We look for the shear strain between [001] and [100] that brings the mean nearest-neighbour distance of Mn2InB2 (Cmmm) to 2.083 Å, within 0.001 Å, calculating each setting with PET-OMat-S in UPET. The settings available for the runs are 0, +1.8, +3.6 and +5.4 %, and no others.

We start at 0 % and get 2.090 Å.

The value from the first run, made at the extreme setting, is too high. With only one direction left, we take +1.8 % next. The result is 2.083 Å.

This meets the target of 2.083 Å within the tolerance. The search is complete.